In this part we want to find the share of Ge replaced by Sn at which the maximum zone-centre vibration frequency of GeS2 (P4_2/nmc) reaches 417.61 cm⁻¹, within 4.00 cm⁻¹. To answer this we ran calculations with PBE+D3(BJ) in the unnamed plane-wave code. Our choice was restricted to the settings we could actually run, which were 0, 25, 50, 75 and 100 %.

At 25 %, the result is 434.81 cm⁻¹. The value is above the target, but from a single run we do not know in which direction to move. A second run at 0 % gives 450.06 cm⁻¹. A linear estimate based on the last two runs gives about 53 %. We ran 50 %, as close to that as possible, and obtained 418.55 cm⁻¹. That is within the tolerance, so the search stops here.